Calculations with r2SCAN+rVV10 in VASP 6.6.1 are used to find the pressure at which CsF (rock salt) has a minimum direct gap of 5.97 eV, to within 0.01 eV. Calculations are available for 0, 1, 2, 3 and 4 GPa only.

A first run at 4 GPa gives 5.87 eV. Since the value at the extreme setting was already too low, the search is limited to the settings on one side. 3 GPa is tried next and gives 5.92 eV.

Linear estimation from the last two results gives about 2.0 GPa. At 2 GPa, the nearest setting available, 5.97 eV is obtained. This result lies within the tolerance, so no further runs are made.